At which biaxial strain in its plane does the ionisation energy of BiSbSe3 (single layer) come to 5.73 eV, within 0.01 eV? We answer this with calculations using PBE in GPAW. Runs are possible only at -1.2, 0, +1.2 and +2.4 %, and the search therefore stays within this set.

At +1.2 %, the first calculation yields 5.80 eV. This is too high, and one run does not show which way to go, so we make a second run at −1.2 %. It gives 5.66 eV. The last two runs define a line that meets the target at roughly 0.0 %. We take the nearest setting, 0 %, and get 5.73 eV. With this result inside the tolerance around the target of 5.73 eV, the search concludes after three runs.